Question: which of these 11 crystals that contain oxygen reaches a density of 3.4 g/cm³, within 0.2 g/cm³? I answer it by calculating candidates one by one with SevenNet-0 in SevenNet. Below is the mean atomic mass of every candidate, known before the search.

| candidate | structure | mean atomic mass (u) |
|---|---|---|
| Ca2Ir3O8 | R-3m | 60.4 |
| Ba3GeO | Pm-3m | 100.1 |
| CaMgO2 | Imma | 24.1 |
| YHf2InO7 | C2 | 61.2 |
| HfSiSn2O8 | Immm | 47.7 |
| KScTi2O6 | Pmm2 | 27.6 |
| La3YSc4O12 | Pm | 43.9 |
| YScNb2O8 | P2 | 37.3 |
| GaInCdO4 | R3m | 51.6 |
| InAg5AsO6 | P312 | 63.5 |
| AlBiO3 | Imma | 56.8 |

I choose using a trend from earlier results for crystals that contain oxygen: where the mean atomic mass is higher, the density is mostly higher as well.

First I calculate InAg5AsO6: 7.6 g/cm³. To bring the value down I need a lower mean atomic mass, so I calculate CaMgO2 (24.1 u) and find 3.3 g/cm³. This crystal meets the requirement, and the search ends.